### Which of the crystals that contain oxygen has the wanted minimum direct gap

Which of these 10 crystals that contain oxygen has a minimum direct gap of 1.88 eV, within 0.10 eV? We find out by calculating one candidate after another with LDA in Quantum ESPRESSO. Here is the formation energy of each candidate, known from earlier calculations:

```
candidate  structure  formation energy (eV/atom)
YTaO4           P2/c                      -3.657
LiGaO2        Pna2_1                      -2.319
KLaHf2O6      P4/mmm                      -3.663
TiO2        P4_2/mnm                      -3.428
Ba2ZrHfO6      Fm-3m                      -3.725
BaSrZr2O6       Amm2                      -3.656
ZrHfO4            Pc                      -3.907
SrCaHf2O6       Imm2                      -3.771
CaHfO3          Pnma                      -3.797
Zr2TeSO2        P2_1                      -2.483
```

In earlier results for crystals that contain oxygen, formation energy and minimum direct gap mostly move in opposite directions: a higher formation energy, a smaller minimum direct gap. That tells us where to look.

Starting with KLaHf2O6, we get a minimum direct gap of 3.64 eV.

The result is above the target, so we move to a higher formation energy. Zr2TeSO2 has -2.483 eV/atom and gives 1.95 eV.

So this is the crystal we were looking for.